Selecting among crystals that contain platinum by volume per atom

Calculations with PBE in VASP are run on one candidate at a time to find which of 12 crystals that contain platinum has a volume per atom of 14.5 Å³, within 0.1 Å³. The known mean atomic masses of the candidates are given in the table that follows.

| candidate | structure | mean atomic mass (u) |
|---|---|---|
| AlCoPt | P3m1 | 93.67 |
| Sr2PtSeO6 | I4/m | 54.53 |
| VPt2Si3 | Pmc2_1 | 87.56 |
| Pd3Pt2 | Immm | 141.88 |
| Al4CoCu2Pt | Pmm2 | 61.13 |
| Fe6CoPt | P4/mmm | 73.64 |
| Co2NiPtSi4 | Pm | 60.50 |
| PdPtSi | I-4m2 | 109.86 |
| CoPtSiGe | Pmm2 | 88.68 |
| TbNiPtSi2 | P4/nmm | 93.77 |
| Ni3PtGe4 | P2_1/m | 82.71 |
| La2Pt2SiGe | Pmm2 | 128.12 |

Since earlier results for crystals that contain platinum show that those with a higher mean atomic mass mostly also have a larger volume per atom, the mean atomic mass served as a guide in choosing the next candidate.

For PdPtSi, the first crystal tried, the result is 15.7 Å³.

The result is too high. A crystal with a lower mean atomic mass is chosen next, namely TbNiPtSi2, with 93.77 u, and the calculation gives 15.9 Å³.

The result for TbNiPtSi2 moved away from the target, against the rule of thumb, which shows that the mean atomic mass is not all that matters. The search continues from here. Since the value lies above the target, the search moves to a lower mean atomic mass and takes Ni3PtGe4 (82.71 u), which yields 14.6 Å³.

This crystal is the one that was looked for, and the search stopped here.